## Determination of the strain along [11-20] under uniaxial stress that yields a prescribed maximum zone-centre phonon frequency without LO shift in MgZnO2 (P-3m1)

A sequence of runs with PET-MAD-S 1.6 in UPET 0.3.1 is carried out to identify the strain along [11-20] under uniaxial stress at which the maximum zone-centre phonon frequency without LO shift of MgZnO2 (P-3m1) equals 680.70 cm⁻¹ within 0.90 cm⁻¹. The settings considered here are restricted to -2.4, -1.2, 0, +1.2 and +2.4 %.

Starting at +1.2 %, the calculation gives 665.69 cm⁻¹.
This value is too low, and a single run does not show in which direction to proceed, so a second run is made at −1.2 %. It gives 674.62 cm⁻¹.
From a straight line through the two most recent results, the target is expected at about −2.8 %. The run is made at −2.4 %, the nearest available setting, and gives 680.15 cm⁻¹.
This lies within the tolerance, and the search was concluded after three runs.